Screening crystals of three elements for a set value of effective hole mass

Candidates from a set of 16 crystals of three elements are calculated in turn, with PBEsol in SIESTA, until one has an effective hole mass within 0.1 mₑ of 1.4 mₑ. The crystal structures were relaxed beforehand with PBE. Earlier calculations provide the following band gap for the candidates.

| candidate | structure | band gap (eV) |
|---|---|---|
| NaReS4 | I4_1/amd | 0.371 |
| Hf5GeN8 | I-4 | 1.685 |
| AlGa4P5 | I-4 | 1.572 |
| TaSbO4 | Cmmm | 0.944 |
| Ca4HfO6 | R-3c | 3.627 |
| Cs6ZnSe4 | P6_3mc | 1.497 |
| Si3SnO8 | Pmm2 | 2.856 |
| Sc2AlN3 | C2/c | 0.461 |
| ScTaO4 | P2_1/c | 3.590 |
| Al3GaO6 | Cm | 3.392 |
| Zn5CdO6 | Pmm2 | 0.439 |
| YNbO4 | P2_1 | 2.776 |
| Y3NbO7 | Cmcm | 2.786 |
| CoAsP | P2_1 | 0.346 |
| V3Bi3N8 | Pm | 0.302 |
| Ga3InP4 | Cm | 0.883 |

Earlier results for crystals of three elements show that those with a larger band gap mostly have a larger effective hole mass. This guides the choice. The calculation for V3Bi3N8, the first candidate, yields 0.9 mₑ. This is too low, so a crystal with a larger band gap is next: TaSbO4, with 0.944 eV. It gives 1.5 mₑ. This crystal is the one sought, and the search ends.